Which of 11 crystals of space group Pmm2 that contain molybdenum has a formation energy of 0.1516 eV/atom, within 0.0200 eV/atom? To find out, the formation energy is calculated with LDA in VASP 6.6.1, one candidate at a time.

Each candidate comes with a known mean atomic mass, collected in the table below.

| candidate | mean atomic mass (u) |
|---|---|
| ZrMoSi2 | 60.8 |
| Nb3Al2Mo3 | 77.6 |
| NbAgIrMo | 122.2 |
| TaNbNi12Mo2 | 73.1 |
| ZrTi2MoSi4 | 49.4 |
| WMoN2 | 77.0 |
| AgIrWMo | 145.0 |
| HfMoSi2 | 82.7 |
| PtRhMo2 | 122.5 |
| TiMoSi2 | 50.0 |
| NbMoSiC | 57.2 |

For crystals of space group Pmm2 that contain molybdenum, previous calculations show that those with a higher mean atomic mass usually also have a higher formation energy, and the search makes use of this trend.

First in line is Nb3Al2Mo3, with a calculated formation energy of -0.2278 eV/atom. Since the value is below the target, the search moves to a crystal with a higher mean atomic mass, namely NbAgIrMo (122.2 u), which gives -0.0025 eV/atom. The value lies below the target. A higher mean atomic mass is needed, and AgIrWMo, with 145.0 u, gives 0.1383 eV/atom. That falls inside the tolerance, so this is the crystal the search set out to find.